This search looks for the thickness of a film with (11-20) faces that gives Al2CS (R3m) an ionisation energy of 4.731 eV. The tolerance is 0.008 eV. Each run uses PBE in the unnamed plane-wave code. The search is limited to 3.5, 6.9, 10.4 and 13.8 Å. Runs cannot be made at any other setting.

The search starts at 6.9 Å. The result is 4.835 eV. The result lies above the target. A second setting is needed to see the trend. At 10.4 Å, the value is 4.755 eV. The target is still ahead in the same direction. The next setting is 13.8 Å. It yields 4.730 eV. This is within the tolerance. The search ends.